We sought, among 11 crystals of space group P2/m, a crystal with a maximum zone-centre phonon frequency without LO shift of 662 cm⁻¹, within 20 cm⁻¹. The maximum zone-centre phonon frequency without LO shift was calculated for one candidate at a time with PET-MAD-S 1.6 in UPET.

Known values of mean atomic mass for the candidates are collected in the table below.

| candidate | mean atomic mass (u) |
|---|---|
| Y2ScInN4 | 49.2 |
| TaW3 | 183.1 |
| ZrWGe4O8 | 49.5 |
| Y6ScGaN8 | 47.5 |
| HfTiRu2O8 | 46.4 |
| YSc5N6 | 33.1 |
| VMo3N4 | 49.4 |
| Y6ScAlN8 | 44.8 |
| GeBiTe2 | 134.2 |
| Y6ScInN8 | 50.3 |
| Li3AuB4C4 | 25.8 |

Earlier results for crystals of space group P2/m show that those with a higher mean atomic mass mostly have a lower maximum zone-centre phonon frequency without LO shift, and this trend was used to guide the choice of candidates.

1. Starting with Y6ScInN8, the calculated maximum zone-centre phonon frequency without LO shift is 579 cm⁻¹.
2. As the result falls short of the target, we turned to Li3AuB4C4, whose mean atomic mass is lower (25.8 u). The calculated value is 1111 cm⁻¹.
3. A straight line through the last two results puts the target at a mean atomic mass of about 46.5 u. Of the remaining candidates, HfTiRu2O8 comes closest (46.4 u), and it gives 770 cm⁻¹.
4. Joining the last two points by a straight line suggests a mean atomic mass of roughly 52.9 u. We therefore calculated ZrWGe4O8 (49.5 u), the closest of those left, obtaining 652 cm⁻¹.

This is the crystal sought, identified after four runs.